# GaAl3N4 (Pm): reaching a target band gap by varying the share of Al replaced by Sc

We want to find the share of Al replaced by Sc at which the band gap of GaAl3N4 (Pm) reaches 4.117 eV, within 0.100 eV. To answer this, we run LAK calculations in VASP. The crystal structures used here had been relaxed beforehand with PBE. For this question, results are available only for 0, 33.3, 66.7 and 100 %.

We start with 33.3 % and obtain 3.721 eV.

The result falls short of the target, and we do not yet know which way to go. So we try 100 %, where the value is 1.791 eV.

That took us further from the target, so we try 0 % instead, on the other side, and obtain 4.370 eV.

The search ends without a matching setting. The settings 0 % and 33.3 % are neighbours, and the target of 4.117 eV lies between their results, but neither result falls within the tolerance. The closer of the two is 0 %, with 4.370 eV. A straight line between the two results would reach the target at about 13 %.